The target is a volume per atom of 7.00 Å³ for BeO (zinc blende), with a tolerance of 0.02 Å³. We vary the biaxial strain in the (110) plane and calculate each setting with SevenNet-0 in SevenNet. The choice is limited to -1, 0, +1 and +2 %. Runs at other settings are not possible.

At −1 %, the first calculation gives 6.88 Å³.

The result so far is too low, and stretching a crystal usually gives it more volume. On that basis the search continues with +1 %, which returns 7.09 Å³.

Drawing a straight line through the last two results, we expect the target at about +0.1 %. The nearest setting we can use is 0 %, and it gives 6.99 Å³.

Since this is within the tolerance, we stop here.